The task is to find the biaxial strain in the (001) plane at which the in-plane stress of Al2CuAg2 (Immm) reaches -1.652 GPa, within 0.200 GPa. This is determined by calculations with PBE in VASP. Runs are limited to -1, -0.5, +0.5 and +1 %.

The search starts at -0.5 %, with a result of -0.857 GPa. More stretching needs more tensile stress, and the value so far is too high. The next run accordingly uses -1 % and yields -1.672 GPa. The result is within the tolerance, so no further runs are needed. Total: two runs. By interpolation between the calculated points, exactly -1.652 GPa corresponds to roughly -0.988 %.